Which of 12 crystals of space group R3m has a formation energy of -0.408 eV/atom, within 0.030 eV/atom? The formation energy is calculated with WC in SIESTA 5.4.2, one candidate at a time. Values of volume per atom from earlier calculations are available for all candidates and are shown in the following table.

| candidate | volume per atom (Å³) |
|---|---|
| Ge9Sn | 24.7 |
| AlGaAsP | 21.9 |
| Ga2AsP | 21.8 |
| Al2AsP | 22.0 |
| SnPbTeSe | 30.4 |
| Ge9Pb | 25.2 |
| AlIn3P4 | 24.4 |
| ZrWSiN | 14.1 |
| AgBiSe2 | 29.7 |
| ZnAlSbSe | 26.6 |
| In2AsP | 27.3 |
| InAlN2 | 13.1 |

Among crystals of space group R3m, a larger volume per atom has mostly gone with a higher formation energy in earlier results, and the search uses this as a guide. The search begins with AlIn3P4, which gives -0.276 eV/atom. To bring the value down, AlGaAsP is chosen for its smaller volume per atom of 21.9 Å³. It yields -0.428 eV/atom. The search therefore ends: this is the crystal sought.